We look for an elastic constant C44 of 259 GPa, within 6 GPa, among 14 crystals of two elements. Each candidate is calculated in turn with PET-MAD-S 1.6 in UPET 0.3.1. The mean nearest-neighbour distance of each candidate is known from earlier calculations:

| candidate | mean nearest-neighbour distance (Å) |
|---|---|
| Mg2C (antifluorite) | 2.355 |
| ZrN (NiAs type) | 2.294 |
| CaCl2 (fluorite) | 2.901 |
| TaC (rock salt) | 2.231 |
| FeS2 (Pa-3) | 2.187 |
| InPd7 (Fm-3m) | 2.792 |
| ZrZn3 (Fm-3m) | 2.748 |
| LaS (rock salt) | 2.947 |
| SiO2 (rutile) | 1.759 |
| Al5Cu (P-3m1) | 2.694 |
| NbRh3 (Cu3Au type) | 2.734 |
| LiMg (CsCl type) | 2.971 |
| Ge3N4 (P31c) | 1.832 |
| Cs2Te (P6_3/mmc) | 3.802 |

In previous results for crystals of two elements, the elastic constant C44 is mostly lower when the mean nearest-neighbour distance is larger. That trend guides which candidate to try.

First calculated: ZrZn3, giving 24 GPa. That is below the target, so the next candidate has a smaller mean nearest-neighbour distance: SiO2, at 1.759 Å. It gives 256 GPa. So this crystal meets the target 259 GPa, and no further candidates need to be checked.